Here the task was to find, among 10 crystals that contain aluminium, a crystal with a minimum direct gap of 1.516 eV (tolerance 0.090 eV). We worked through them one by one with r2SCAN calculations in GPAW.

From earlier calculations we already had the formation energy of each candidate, listed below.

<table>
<tr><th>candidate</th><th>formation energy (eV/atom)</th></tr>
<tr><td>AlGa2P2N (I-4m2)</td><td>-0.422</td></tr>
<tr><td>Al3Sb2As (I-4m2)</td><td>-0.366</td></tr>
<tr><td>LaAl2Bi5O12 (Cm)</td><td>-2.028</td></tr>
<tr><td>TaAlPb2O6 (Fm-3m)</td><td>-2.411</td></tr>
<tr><td>SrHfAl2O6 (I-42m)</td><td>-3.260</td></tr>
<tr><td>NaAlTeS (Pmm2)</td><td>-1.023</td></tr>
<tr><td>AlIn2Sb2As (I-4m2)</td><td>-0.296</td></tr>
<tr><td>AlAgW2O8 (P2/c)</td><td>-2.255</td></tr>
<tr><td>Al2InAsP2 (Imm2)</td><td>-0.598</td></tr>
<tr><td>Sc5AlInN7 (Cm)</td><td>-1.686</td></tr>
</table>

Earlier results for crystals that contain aluminium showed that those with a higher formation energy mostly had a smaller minimum direct gap. We used that to guide the choice. First up was AlIn2Sb2As. Its minimum direct gap was 0.500 eV. The value was too low. Next came NaAlTeS, a crystal with a lower formation energy (-1.023 eV/atom), and it gave 0.905 eV. Going by a straight line through the two latest results, we wanted a formation energy near -2.120 eV/atom. That pointed to LaAl2Bi5O12, with -2.028 eV/atom, which gave 3.137 eV. That was too high, so the next crystal had a higher formation energy. It was Sc5AlInN7, with -1.686 eV/atom, and it gave 1.522 eV. That matched 1.516 eV, which made this the crystal we had been after.